At which biaxial strain in the (0001) plane does the strain normal to the plane of C (P6_3/mmc) come to 0.17 %, within 0.02 %? This is answered by GFN1-xTB calculations carried out in tblite 0.8.0. Calculations can be carried out only at -1, -0.5, +0.5 and +1 %.

At -1 %, a value of 0.24 % is obtained. It is known that a crystal that is stretched in a plane usually gets thinner across it. With the current value too high, -0.5 % was therefore chosen next, and 0.12 % was obtained. The search ends without a match. The results for -1 % and -0.5 %, which are adjacent settings, bracket 0.17 %, yet both fall outside the tolerance. -0.5 % comes closest, at 0.12 %. Linear interpolation places the target at roughly -0.71 %.